Among 11 crystals of space group C2/m, a Debye temperature of 410 K, within 10 K, is sought. Each candidate is calculated in turn with SevenNet-l3i5 in SevenNet. The mean atomic mass of each candidate is already known:

| candidate | mean atomic mass (u) |
|---|---|
| HfTiN2 | 64 |
| Mg6ZnO7 | 23 |
| Zn2Si2GeO8 | 30 |
| CdSnO3 | 56 |
| TaW3Si6Ge2 | 87 |
| NbVW2 | 128 |
| Hf4Ti4C5 | 74 |
| Sc3In2N5 | 43 |
| TaPb2AsS6 | 86 |
| Ca2HfTeO6 | 48 |
| TaNbC2 | 74 |

The choice is guided by earlier results for crystals of space group C2/m: a higher mean atomic mass usually comes with a lower Debye temperature.

1. Starting with Zn2Si2GeO8 gives a Debye temperature of 458 K.
2. Too high. Next is a crystal with a higher mean atomic mass: Sc3In2N5, at 43 u. It gives 573 K.
3. The rule of thumb fails for Sc3In2N5, whose result lies further from the target. The mean atomic mass is not the only factor. Since the value is too high, a higher mean atomic mass is looked for. Hf4Ti4C5 (74 u) is chosen and gives 414 K.

This meets the target within the tolerance, so the search ends here with this crystal.